The share of Se replaced by S that brings the lattice parameter a of ThSeO (P4/nmm) to 3.963 Å ± 0.003 Å is sought, using PBEsol in the unnamed code. Calculations can be set up at 0, 25, 50, 75 and 100 % and at no other settings.

Run 1 is at 100 %: 3.936 Å. The opening run at the end of the available range fell short of the target. With one side excluded, 50 % is tried next. It gives 3.965 Å. With this result inside the tolerance, the search ends. It took two runs. By interpolation, the setting for exactly 3.963 Å is about 53.4 %.